At which biaxial strain in the (0001) plane does InSbSe3 (R3m) have an in-plane stress of 0.639 GPa? A deviation of up to 0.200 GPa is accepted. The search uses r2SCAN+D3(BJ) calculations run in the unnamed code. Calculations can be performed at -1.5, -0.75, +0.75 and +1.5 % and at no other setting.

The first run is made at −1.5 %. It gives −1.653 GPa. Status: the value is too low. Known relation: more stretching needs more tensile stress. Next setting: +0.75 %. Result: 0.767 GPa. This lies within the tolerance. The search ends after two runs.